Finding a target band gap among crystals of space group P6_3mc that contain tellurium

Using PBE in VASP, we calculate the band gap of candidates from a set of 11 crystals of space group P6_3mc that contain tellurium, one at a time, until one lies within 0.1 eV of 1.1 eV. All structures used here were first relaxed with PBEsol.

The table below lists the mean atomic mass of each candidate, which is already known.

| candidate | mean atomic mass (u) |
|---|---|
| MgZn3Te4 | 91 |
| ZnTe | 96 |
| Zn3CdTe4 | 102 |
| Zn3HgTe4 | 113 |
| MgZnCdTe3 | 97 |
| CdTe | 120 |
| Cd4Te3Se | 114 |
| Zn3PbTe4 | 114 |
| MgTe | 76 |
| Cd4TeSe3 | 102 |
| HgTe | 164 |

Among crystals of space group P6_3mc that contain tellurium, a higher mean atomic mass mostly goes with a smaller band gap, according to earlier results. That helps us decide which candidate to try.

The first candidate is HgTe, and its band gap comes out as 0.0 eV. Too low. We pick CdTe, whose mean atomic mass is lower at 120 u, and obtain 0.8 eV. The value is below the target, so we go to a lower mean atomic mass. Zn3HgTe4, with 113 u, gives 0.7 eV. The result for Zn3HgTe4 breaks the rule of thumb, a reminder that the mean atomic mass is not the only factor. The search continues. We are below the target. The next crystal, Zn3CdTe4, has a lower mean atomic mass (102 u) and gives 1.2 eV. Its value is close enough to 1.1 eV, which makes it the crystal we wanted. The search took four runs.